We look for the strain along [001] under uniaxial stress that gives ZnO (P4_2/mnm) a maximum zone-centre phonon frequency without LO shift of 561.68 cm⁻¹, within 1.00 cm⁻¹, using RPBE calculations in SIESTA. Runs can only be set up at the following settings: -1, 0, +1 and +2 %.

The first run, at 0 %, gives 554.41 cm⁻¹.

At this point the result is too low, but one run cannot show the direction. A second run at −1 % yields 562.28 cm⁻¹.

The target of 561.68 cm⁻¹ is now met within the tolerance, and the search is complete.

For exactly 561.68 cm⁻¹, interpolation between the runs gives a setting of about −0.92 %.